Which strain along [0001] under uniaxial stress brings the transverse strain of MgZrBi2 (R-3m) to -0.395 %, within 0.040 %? Calculations with PBEsol, carried out in GPAW 26.7.0, settle this. Only the settings -1, -0.5, +0.5 and +1 % can be computed.

Starting at +0.5 %, we obtain -0.190 %. At this stage the value is too high. Because a crystal that is stretched in one direction usually shrinks across it, the search moves to +1 %. The result is -0.401 %. This meets the target of -0.395 % within the tolerance. The search stops after two runs. Interpolation puts the setting for exactly -0.395 % at about +0.986 %.